### SrRuO3 (I4/mcm): lattice parameter c against pressure

Problem: find the pressure for which the lattice parameter c of SrRuO3 (I4/mcm) equals 7.877 Å within a tolerance of 0.003 Å. Calculations use PBEsol in Quantum ESPRESSO. Consider only 0, 1.5, 3 and 4.5 GPa, since runs at any other setting are not possible here.

We begin at 0 GPa and obtain 7.912 Å.

The value so far is too high. Since pressure usually shortens the lattice parameters, the next setting is 3 GPa. It gives 7.877 Å.

This lies within the tolerance, and the search ends.